**Screening crystals of three elements by elastic constant C11**

Which of 12 crystals of three elements has an elastic constant C11 of 83.8 GPa, within 10.0 GPa? We calculate the elastic constant C11 for one candidate at a time, using PET-MAD-S 1.6 in UPET.

For each candidate, the mean nearest-neighbour distance is already known from earlier calculations. The table shows these values.

\begin{tabular}{lr}
\hline
candidate & mean nearest-neighbour distance (Å) \\
\hline
RbHgCl3 (cubic perovskite) & 2.864 \\
Sc2BN3 (I4/mmm) & 1.654 \\
ZrSi5N8 (I-4) & 1.755 \\
Zr2N2O (I4/mmm) & 2.044 \\
TaNbC2 (P321) & 2.143 \\
KTaSe3 (cubic perovskite) & 2.751 \\
Sc3PbC (Pm-3m) & 2.462 \\
VMoC (I-4m2) & 1.989 \\
InAu3Sb2 (I4/mmm) & 2.796 \\
Si12GeSn (R3m) & 2.372 \\
Sc2Hf2Al3 (P6/mmm) & 2.818 \\
NaSrSb (P-62m) & 3.251 \\
\hline
\end{tabular}

Among crystals of three elements, a larger mean nearest-neighbour distance mostly goes with a lower elastic constant C11. This is known from earlier results. It guided my choice.

The first candidate is ZrSi5N8. Its elastic constant C11 comes out as 264.7 GPa. The value is too high, so the next crystal needs a larger mean nearest-neighbour distance. We try Sc3PbC (2.462 Å) and get 195.4 GPa. The result is above the target. The next candidate should have a larger mean nearest-neighbour distance. We choose RbHgCl3, at 2.864 Å. It gives 55.6 GPa. We draw a straight line through the last two results. It meets the target at a mean nearest-neighbour distance of about 2.783 Å. The nearest remaining crystal is InAu3Sb2 (2.796 Å). Its result is 88.4 GPa. This is within the tolerance of the target. So this is the crystal we were looking for.